My aim in this section is to find the pressure at which CaHfAl2O6 (R32) attains a mean nearest-neighbour distance of 1.911 Å, to within 0.002 Å. The calculations were done with PBEsol, using VASP 6.6.1. Calculations are available only at the following settings: 0, 3, 6, 9 and 12 GPa.

The run at 0 GPa, with which I began, gives 1.929 Å.

The search has so far produced a value that is too high. As pressure usually brings the atoms closer together, the setting to try next is 6 GPa. Its result is 1.912 Å.

This meets the target of 1.911 Å within the tolerance, which concludes the search.